Here is how I found the biaxial strain in the (111) plane at which AlNi (CsCl type) has an in-plane stress of 5.8 GPa, to within 0.6 GPa. All runs were done with PBEsol in VASP. The settings open to us are -1.6, -0.8, +0.8 and +1.6 %, and no other values can be run.

The first setting was −1.6 %, with a result of −6.5 GPa. Since the value was too low and more stretching needs more tensile stress, the sensible next step was +0.8 %. It gave 3.0 GPa. Drawing a straight line through the last two results puts the target at roughly +1.51 %. The closest setting I could use was +1.6 %, and there the result was 5.8 GPa. Since this lies within the tolerance, the search was complete after three runs.